To find a crystal with a maximum zone-centre phonon frequency without LO shift of 486.7 cm⁻¹, within 10.0 cm⁻¹, among 11 crystals of space group I4_1/amd, the candidates are calculated successively with PBEsol in VASP.

Earlier calculations provide the bulk modulus for every candidate, as given in the following table.

```
candidate  bulk modulus (GPa)
SrCu2O2                    84
YInN2                     169
HfZnN2                    195
MoB                       329
MgZnO2                    174
ZnCdO2                    160
WB                        362
CrB                       322
CaSi2                      65
ScPO4                     167
LiTiO2                    186
```

Previous results for crystals of space group I4_1/amd indicate that the maximum zone-centre phonon frequency without LO shift is mostly higher where the bulk modulus is higher. This relation informs the selection.

The search begins with WB, whose maximum zone-centre phonon frequency without LO shift is calculated to be 647.8 cm⁻¹. To lower the result, the search moves to a lower bulk modulus, selecting CrB (322 GPa). The value obtained is 839.7 cm⁻¹. The outcome for CrB runs against the guiding tendency and takes the value further from the target. The bulk modulus is therefore an imperfect guide, and the search goes on. Since the value exceeds the target, the next candidate should have a lower bulk modulus. The choice falls on ZnCdO2 (160 GPa), which gives 463.8 cm⁻¹. A straight line through the last two results places the target at a bulk modulus of about 170 GPa. Of the remaining candidates, YInN2 comes closest, with 169 GPa, and gives 494.0 cm⁻¹. With this value, the crystal meets the target of 486.7 cm⁻¹ and the search is complete after four runs.